**Finding the biaxial strain in the (001) plane that gives La2YAl3O9 (Cmmm) a chosen mean nearest-neighbour distance**

My aim was to find the biaxial strain in the (001) plane for which the mean nearest-neighbour distance of La2YAl3O9 (Cmmm) comes to 2.0522 Å with an accuracy of 0.0010 Å. I did this with PBE in VASP. Runs were possible only at 0, +1.2, +2.4 and +3.6 %, so I had to choose from these values.

The first calculation was at 0 %, and the result was 2.0369 Å. Because stretching a crystal usually moves its atoms apart, and my value was too low, I tried +2.4 % next and obtained 2.0528 Å. That is close enough to the target of 2.0522 Å, and the search ended after two runs.